## Finding the share of Se replaced by Te that gives PtSnSe2S2 (single layer) a target band gap

Using GPAW 26.7.0 with PBEsol, we search for the share of Se replaced by Te at which PtSnSe2S2 (single layer) has a band gap of 0.31 eV, to within 0.03 eV. Runs can be done at 0, 25, 50 and 100 %, but not at any setting in between or beyond.

At 25 %, the first result is 0.41 eV. That is too high, and one run does not show which way to go, so a second run is made at 100 %. It gives 0.00 eV. Drawing a straight line through the last two points puts the target near 43 %, so we run at 50 %, the closest setting available, and get 0.30 eV. That meets the target of 0.31 eV. The search is complete after three runs.